Target band gap of GaAlAs2 (R3m) reached through the pressure

Calculations with HSE06@PBE in GPAW 26.7.0 are used to find the pressure at which GaAlAs2 (R3m) has a band gap of 1.54 eV, to within 0.01 eV. Structures relaxed previously with PBE were used for these calculations. Calculations are available for 0, 0.5, 1 and 1.5 GPa only.

Starting at 0 GPa, a value of 1.38 eV is obtained.

A value that is too low was obtained in the first run, which used the extreme setting. Only one side is therefore left, and 0.5 GPa is run next, giving 1.43 eV.

Linear estimation from the last two results gives about 1.60 GPa. At 1.5 GPa, the nearest setting available, 1.53 eV is obtained.

The target of 1.54 eV is met at 1.5 GPa, with 1.53 eV, after three runs.

The runs are summarised in the following table, in the order in which they were carried out.

<table>
<tr><th>pressure (GPa)</th><th>band gap (eV)</th></tr>
<tr><td>0</td><td>1.38</td></tr>
<tr><td>0.5</td><td>1.43</td></tr>
<tr><td>1.5</td><td>1.53</td></tr>
</table>